## Locating the biaxial strain in the (001) plane at which CuCrO2 (C2/m) reached the desired volume per atom

We sought the biaxial strain in the (001) plane at which CuCrO2 (C2/m) had a volume per atom of 10.643 Å³, within 0.010 Å³, and answered the question with PBEsol in VASP 6.6.1. Only the settings -1, -0.5, 0, +0.5 and +1 % were open to calculation.

A first run was made at +0.5 %. It gave 10.568 Å³. The value obtained so far was too low. Since stretching a crystal usually gives it more volume, the next run used +1 %, which gave 10.641 Å³. This result met the target of 10.643 Å³ within the tolerance, which ended the search after two runs.